# Identifying a crystal of suitable c-axis phonon-limited resistivity at 300 K among elemental crystals

The task is to identify which of 11 elemental crystals reaches a c-axis phonon-limited resistivity at 300 K of 8.3 μΩ cm within 2.0 μΩ cm. Calculations with PBEsol in the unnamed code treat one candidate at a time.

For each candidate, the Fermi velocity is known from earlier calculations and is given below.

```
candidate  structure  mean Fermi velocity (×10⁵ m/s)
Sn          I4_1/amd                            12.9
Pt            I4/mmm                             6.7
Pd          P6_3/mmc                             2.4
Rh          P6_3/mmc                             4.2
Ca               hcp                             3.3
Ir               hcp                             5.4
Au            I4/mmm                            13.4
Lu              R-3m                             2.8
Au          P6_3/mmc                            12.9
Y               R-3m                             2.7
Hf            P6/mmm                             3.7
```

Among elemental crystals, a higher Fermi velocity mostly goes with a smaller value of c-axis phonon-limited resistivity at 300 K, according to earlier results. The search makes use of this.

The calculation for Pd, taken first, yields 25.3 μΩ cm. Too high a value calls for a higher Fermi velocity, so Pt (6.7 ×10⁵ m/s) follows. It gives 3.8 μΩ cm. From a linear estimate, the target corresponds to a Fermi velocity of about 5.8 ×10⁵ m/s. The search continues with Ir, whose Fermi velocity of 5.4 ×10⁵ m/s is nearest, and obtains 5.7 μΩ cm. A straight line through the previous two results reaches the target at a Fermi velocity of about 3.6 ×10⁵ m/s. Calculating Hf, the closest remaining candidate at 3.7 ×10⁵ m/s, gives 35.0 μΩ cm. A straight line through the last two results places the target at a Fermi velocity of about 5.2 ×10⁵ m/s. Of the remaining candidates, Rh comes closest with 4.2 ×10⁵ m/s, and it gives 6.7 μΩ cm. With this result the search for a crystal matching 8.3 μΩ cm is complete.